This search asks at which biaxial strain in the (110) plane CsSnBr3 (cubic perovskite) reaches a density of 4.202 g/cm³, within 0.004 g/cm³. GPAW 26.7.0 with PBEsol supplies the values. The available runs use -1, -0.5, 0, +0.5 and +1 %, and nothing lies in between.

Starting at 0 %, we find 4.226 g/cm³. At this point the value is too high. The next run uses +1 %, because stretching a crystal usually lowers its density, and it gives 4.182 g/cm³. A straight line through the last two runs reaches the target at about +0.55 %. The nearest available setting is +0.5 %, and it gives 4.204 g/cm³. The result falls within the tolerance, which completes the search.